Finding the biaxial strain in the (100) plane that gives InAlSb2 (Cm) a wanted strain normal to the plane

The question here concerns InAlSb2 (Cm): what biaxial strain in the (100) plane brings its strain normal to the plane to -0.5 %, give or take 0.1 %? Calculations with PBE, carried out in VASP, provide the answer. For this question we are restricted to runs at -1, -0.5, +0.5 and +1 %.

At -0.5 %, the initial run gives a value of 0.5 %.

The result up to this point is too high. It is known that a crystal that is stretched in a plane usually gets thinner across it, so the setting has to be shifted accordingly, and with +0.5 % the calculation gives -0.5 %. This meets the target of -0.5 % within the tolerance, and so the search is finished.